Screening of crystals that contain oxygen by mean nearest-neighbour distance

This section describes a search among 11 crystals that contain oxygen for a mean nearest-neighbour distance of 1.98 Å, with a tolerance of 0.02 Å. Calculations are performed with MACE-MPA-0 in MACE 0.3.16, one candidate at a time.

For all candidates, the mean atomic mass is available in advance, as listed below.

```json
[
  {"candidate": "ZnPdO2", "structure": "R-3m", "mean atomic mass (u)": 50.9},
  {"candidate": "BaTiO3", "structure": "R3m", "mean atomic mass (u)": 46.6},
  {"candidate": "BaSrHfTiO6", "structure": "P4/nmm", "mean atomic mass (u)": 54.7},
  {"candidate": "GaInCu2O4", "structure": "P2/m", "mean atomic mass (u)": 47.0},
  {"candidate": "SO3", "structure": "R-3c", "mean atomic mass (u)": 20.0},
  {"candidate": "Ti2Sn3O10", "structure": "P-42_1m", "mean atomic mass (u)": 40.8},
  {"candidate": "MgCrO4", "structure": "Cmcm", "mean atomic mass (u)": 23.4},
  {"candidate": "Zr3Hf2Pb5O15", "structure": "R3m", "mean atomic mass (u)": 76.3},
  {"candidate": "TaNbIn2O8", "structure": "P2", "mean atomic mass (u)": 52.6},
  {"candidate": "TiBiO3", "structure": "R-3c", "mean atomic mass (u)": 61.0},
  {"candidate": "SrNbAl2O6", "structure": "P-3m1", "mean atomic mass (u)": 33.0}
]
```

Among crystals that contain oxygen, earlier results show that the mean nearest-neighbour distance is mostly larger where the mean atomic mass is higher. The candidates are chosen with this in mind.

1. As the first candidate, SO3 is calculated, and its mean nearest-neighbour distance comes out as 1.72 Å.
2. A higher mean atomic mass is sought in the next candidate because the last result lies below the target. This leads to GaInCu2O4, with 47.0 u, which gives 1.92 Å.
3. A linear estimate from the last two results places the target near a mean atomic mass of 55.1 u. The closest remaining candidate is BaSrHfTiO6, at 54.7 u, which yields 2.17 Å.
4. Drawing a straight line through the last two points, the target should sit near a mean atomic mass of 48.8 u. ZnPdO2 is nearest among those left, with 50.9 u, and comes out at 1.99 Å.

The target is thereby met within the tolerance, and this crystal is taken as the one looked for.